Target elastic constant C13 within crystals of space group I4/mmm: candidate search

The search covers 8 crystals of space group I4/mmm, with a target elastic constant C13 of 111.68 GPa and a tolerance of 4.00 GPa. Calculations are made with r2SCAN+rVV10 in VASP, one candidate at a time. The volume per atom of each candidate is known from earlier calculations and is listed below.

<table>
<tr><th>candidate</th><th>volume per atom (Å³)</th></tr>
<tr><td>Mg</td><td>22.3</td></tr>
<tr><td>PdBi2</td><td>24.7</td></tr>
<tr><td>Au</td><td>17.5</td></tr>
<tr><td>Al2Ru</td><td>13.7</td></tr>
<tr><td>Hf2Pd</td><td>19.0</td></tr>
<tr><td>TaSi2</td><td>14.5</td></tr>
<tr><td>HgCl</td><td>26.9</td></tr>
<tr><td>Zr2Pd</td><td>19.8</td></tr>
</table>

In choosing among the candidates, use is made of the observation that, for crystals of space group I4/mmm, a larger volume per atom mostly goes with a lower elastic constant C13. The search starts with Au, for which 154.90 GPa is obtained. The result is too high. Mg, whose volume per atom is larger at 22.3 Å³, follows and gives 37.42 GPa. A straight line through the last two points meets the target at a volume per atom of about 19.3 Å³. The nearest remaining crystal is Hf2Pd (19.0 Å³), which gives 126.45 GPa. A linear estimate from the last two results places the target near a volume per atom of 19.5 Å³. The closest remaining candidate, Zr2Pd at 19.8 Å³, yields 109.30 GPa. This matches 111.68 GPa within the tolerance, so the search is concluded with this crystal.